## Matching the maximum zone-centre phonon frequency without LO shift of MgC2 (rutile) to a target through the biaxial strain in the (001) plane

Using VASP 6.6.1 and PBEsol, we sought the biaxial strain in the (001) plane at which the maximum zone-centre phonon frequency without LO shift of MgC2 (rutile) comes to 1941 cm⁻¹, with a tolerance of 1 cm⁻¹. Runs are available only at -0.5, 0, +0.5 and +1 %.

At 0 %, the starting value is 1932 cm⁻¹. The value is too low. With only one point, the direction is unclear, so we try -0.5 %, which gives 1941 cm⁻¹. This lies close enough to the target of 1941 cm⁻¹, and the search is complete after two runs.